### Selection among crystals that contain silicon by density

We search 13 crystals that contain silicon for a density of 9.145 g/cm³, allowing a tolerance of 0.300 g/cm³. Each candidate is treated individually with CP2K 2026.2 at the PBE level.

The table below lists the previously known mean atomic mass of each candidate.

| candidate | structure | mean atomic mass (u) |
|---|---|---|
| NiRuSiGe | P1 | 65.12 |
| Si7SnC8 | F-43m | 25.71 |
| HfTiSi2 | P2_1/m | 70.63 |
| VPtSi | half-Heusler | 91.37 |
| Si2Ge3SnPbC | Pm | 76.50 |
| Ni3PtSi2Ge2 | Pm | 71.57 |
| Si7Sn | R3m | 39.41 |
| Hf2NbMoSi4 | Pmmm | 82.27 |
| Si4GeSn3 | Pmm2 | 67.64 |
| ZrVMoSi6 | P2 | 45.18 |
| IrSi | P2_13 | 110.15 |
| Ni3PtSi2Pb2 | Pm | 105.22 |
| Ti2VSi5Ge | I4mm | 39.97 |

Within crystals that contain silicon, a higher mean atomic mass has mostly been found together with a higher density in previous results, and this observation informs which candidate is examined next.

The search starts with Hf2NbMoSi4, which gives 8.331 g/cm³. This result is too low, so a crystal with a higher mean atomic mass is chosen next: VPtSi, with a mean atomic mass of 91.37 u. It gives 9.203 g/cm³. This crystal is therefore the one sought, and the search ends after two runs.